# Finding the strain along [100] under uniaxial stress that gives Fe5CoNi2B8 (Pm) a chosen uniaxial stress

We look for the strain along [100] under uniaxial stress that brings the uniaxial stress of Fe5CoNi2B8 (Pm) to -1.7 GPa, with a tolerance of 0.4 GPa, using MACE-MPA-0 calculations in MACE. Calculations are possible at -2, -1, +1 and +2 %, but not at any setting in between.

A first run at +2 % yields 3.7 GPa. At this stage the value is too high. We know that more stretching needs more tensile stress, so we move to -1 % and obtain -2.0 GPa. This is within the tolerance, so the search stops here. For exactly -1.7 GPa, interpolation between the runs gives about -0.84 %.